Here we search among crystals. There are 9 crystals that contain indium to choose from. We want a formation energy of -1.64 eV/atom (within 0.06 eV/atom). Each calculation uses SevenNet with SevenNet-0 and covers one candidate. The mean atomic mass needs no new calculation. Here are the known values for all candidates.

<table>
<tr><th>candidate</th><th>structure</th><th>mean atomic mass (u)</th></tr>
<tr><td>In7Au4Sb</td><td>R3m</td><td>143</td></tr>
<tr><td>Mn6GaInC2</td><td>P4/mmm</td><td>54</td></tr>
<tr><td>YSc3InN5</td><td>R3m</td><td>41</td></tr>
<tr><td>InCuAgPt</td><td>Pmmm</td><td>120</td></tr>
<tr><td>InAgSn2O6</td><td>I-42m</td><td>56</td></tr>
<tr><td>In4Ni5Cu3</td><td>P3m1</td><td>79</td></tr>
<tr><td>GaInO3</td><td>P6_3/mmc</td><td>47</td></tr>
<tr><td>Sc6InN7</td><td>R-3m</td><td>34</td></tr>
<tr><td>In3Cu5</td><td>P-6m2</td><td>83</td></tr>
</table>

In earlier results for crystals that contain indium, mean atomic mass and formation energy mostly rise together. So we pick candidates by their mean atomic mass.

We begin with YSc3InN5. Its calculated formation energy is -1.45 eV/atom. Too high, so the next pick has a lower mean atomic mass. That is Sc6InN7, at 34 u, and it comes out at -1.64 eV/atom. This crystal is the one we were looking for.